### Search for a target effective hole mass among crystals with the half-Heusler structure

Among 10 crystals with the half-Heusler structure, a crystal with an effective hole mass within 0.02 mₑ of 0.71 mₑ is sought. Each candidate is calculated in turn with mBJ, using VASP. Before these calculations, all structures had been relaxed with r2SCAN. Values of the minimum direct gap for all candidates were available from earlier calculations and are collected below.

| candidate | minimum direct gap (eV) |
|---|---|
| TaIrSi | 1.6 |
| ScPdAs | 1.1 |
| TaIrGe | 1.8 |
| TaIrSn | 1.7 |
| TiCoBi | 1.6 |
| ScNiP | 1.3 |
| ScPdP | 1.2 |
| HfCoBi | 1.5 |
| ScNiAs | 1.2 |
| ZrPtGe | 2.0 |

The choice is guided by earlier results for crystals with the half-Heusler structure, in which a larger minimum direct gap mostly coincides with a larger effective hole mass. A first calculation for TiCoBi gives 0.67 mₑ. Below the target, the search moves to a larger minimum direct gap and takes TaIrSn (1.7 eV). This gives 0.71 mₑ. This result lies within the tolerance, so this crystal is the one looked for.